**Searching crystals of space group I-4m2 for one with the wanted effective electron mass**

To find which of 12 crystals of space group I-4m2 has an effective electron mass within 0.02 mₑ of 0.11 mₑ, I calculated the candidates in turn with PBE, using CP2K. The table below lists the band gap of each candidate, which I took from earlier calculations.

| candidate | band gap (eV) |
|---|---|
| SiGeO4 | 2.80 |
| Si4Ge5Sn | 0.36 |
| Al2InSbAs2 | 0.48 |
| Hf2SiGeO8 | 4.60 |
| AlIn2N3 | 0.41 |
| Hf2SiPbO8 | 1.97 |
| Cd4HgS5 | 0.65 |
| Al2GaSbAs2 | 0.74 |
| AlGa2AsP2 | 1.22 |
| Hf2SiSnO8 | 3.40 |
| ZrHf2SiO8 | 4.10 |
| Lu2VAsO8 | 3.36 |

The choice was guided by earlier results on crystals of space group I-4m2: those with a larger band gap mostly also have a larger effective electron mass.

First up was Al2GaSbAs2, at 0.06 mₑ. That was too low. I tried Hf2SiPbO8 next, with a band gap of 1.97 eV, which is larger, and found 0.63 mₑ. That was too high. I tried AlGa2AsP2 next, with a band gap of 1.22 eV, which is smaller, and found 0.11 mₑ. That makes this the crystal I was after, matching 0.11 mₑ closely enough.